Take PtSnS4 (single layer). We change its biaxial strain in its plane until the band gap is 1.27 eV, within 0.01 eV. The calculations are PBEsol, done in VASP. The catch is that runs exist for 0, +1.2, +2.4 and +3.6 % and for nothing in between.

At 0 %, the first run gives 1.20 eV. At the extreme setting used first, the computed value is too low. The remaining settings lie on a single side, and +1.2 % is taken next. It gives 1.25 eV. The trend is right. We just need more of it, so we run at +3.6 %. That gives 1.35 eV. We have bracketed it. The target falls between +1.2 % and +3.6 %. The next run is at +2.4 %, giving 1.31 eV. Look at +1.2 % and +2.4 %, which sit next to each other. The target 1.27 eV falls between their results. But neither one is close enough. Of the two, +1.2 % comes closest, at 1.25 eV. Drawing a line between them, we would hit the target near +1.6 %.